Strain along [100] under uniaxial stress as a means of setting the mean nearest-neighbour distance of In2SbAs (C222)

For In2SbAs (C222), the question is which strain along [100] under uniaxial stress brings the mean nearest-neighbour distance to 2.8718 Å, within 0.0007 Å. This is answered by calculations with PBEsol in VASP 6.6.1. Runs are limited to -1.5, -1, -0.5 and 0 %, and no intermediate settings are available.

Starting at -1.5 %, we obtain 2.8798 Å. A value that is too high at the outermost setting leaves only one direction for the search. The next run therefore used -0.5 %, and the value obtained was 2.8735 Å. A linear estimate from the last two results places the target near -0.23 %. We therefore run at 0 %, the closest available setting, and obtain 2.8702 Å. The settings -0.5 % and 0 % are neighbours, and their results bracket the target of 2.8718 Å. Neither result is within the tolerance, so no setting satisfies the search. The best available is 0 %, which gives 2.8702 Å, while a linear estimate places the target at about -0.24 %.